This search finds the share of Ga replaced by Al that gives GaN (wurtzite) a lattice parameter c of 5.25 Å, within 0.01 Å. Each run is a PBE calculation in VASP. No setting other than 0, 33.3, 50, 83.3 and 100 % can be run.

A first calculation at 33.3 % returns 5.18 Å. The value lies below the target. With one point the direction is unknown, so a second run follows at 83.3 %, giving 5.06 Å. By a linear estimate the target lies at about 4 %. The run at 0 %, the nearest setting, gives 5.25 Å. This matches the target within the tolerance. The search ends here, after three runs.